At what strain along [001] under uniaxial stress would the band gap of VCdAgO4 (Pnma) reach 2.386 eV, within 0.005 eV? Calculations with LAK in VASP were used to find out. The structures used here had first been relaxed with PBE. Only a fixed set of settings was available for the simulations: -3.6, -2.4, -1.2 and 0 %.

At 0 %, the starting point, the result was 2.409 eV.

The first run had used the setting at one end of the range, and its value came out too high. That left only settings on one side, so the next run used -2.4 %, which gave 2.372 eV.

The last two runs, joined by a straight line, pointed to roughly -1.5 %. At -1.2 %, the closest setting on offer, the result was 2.396 eV.

No setting hit the mark. The neighbours -2.4 % and -1.2 % bracketed 2.386 eV, yet both missed by more than the tolerance allowed. Of the two, -1.2 % came closest, with 2.396 eV, and a straight line through both results crossed the target near -1.7 %.